Using PBEsol in VASP 6.6.1, I searched for the strain along [100] under uniaxial stress at which the calculated mean nearest-neighbour distance of Al3CuAg (P2/m) equals 2.5451 Å to within 0.0006 Å. Calculations can be carried out only at the following settings: -0.5, 0, +0.5 and +1 %.

The initial calculation at 0 % resulted in 2.5336 Å. The result is too low, but one point cannot show the direction of change, so I added a run at -0.5 %. This gave 2.5452 Å. This lies within the tolerance around the target of 2.5451 Å, so I ended the search after two runs.